Using VASP with r2SCAN, candidates among 8 films that contain aluminium are calculated one by one until one has a band gap of 1.932 eV, within 0.080 eV.

From previous calculations, the mean nearest-neighbour distance of each candidate is listed below.

| candidate | crystal structure | film | mean nearest-neighbour distance (Å) |
|---|---|---|---|
| AlIn2P2N(11-20) | P3m1 | 7.7 Å | 2.23 |
| ScAlO3(11-20) | R-3 | 5.0 Å | 1.86 |
| AlAgO2(010) | Pna2_1 | 3.4 Å | 1.81 |
| Al4RuMo(100) | Cmmm | 6.8 Å | 2.60 |
| AlInTl2Se4(100) | I-42m | 4.0 Å | 2.68 |
| Sc3AlN4(11-20) | R-3m | 7.8 Å | 2.08 |
| TiNbAl2Ru(110) | I4mm | 4.3 Å | 2.57 |
| SrAl2GaAs(11-20) | P3m1 | 8.5 Å | 2.65 |

Choice of candidate uses a trend from earlier results: among films that contain aluminium, those with a larger mean nearest-neighbour distance mostly have a smaller band gap.

Starting with Sc3AlN4(11-20), the band gap comes out at 0.568 eV. The result lies below the target. The next candidate therefore has a smaller mean nearest-neighbour distance: AlAgO2(010), at 1.81 Å, which gives 1.936 eV. That matches. Search done after two runs.